On the biaxial strain in the (001) plane required for a given strain normal to the plane of K4Li2AsP (Amm2)

The aim was a strain normal to the plane of 2.24 % for K4Li2AsP (Amm2), to within 0.20 %, by adjusting the biaxial strain in the (001) plane. The calculations used PBE in VASP. The available settings are limited to -3, -1.5, +1.5 and +3 %, so the answer has to be taken from among these.

At +1.5 %, the calculation gives -1.02 %.
At this point the result is too low. It is known that a crystal that is stretched in a plane usually gets thinner across it, so the search moves to -3 %. This gives 2.11 %.
This meets the target within the tolerance. The search is complete after two runs.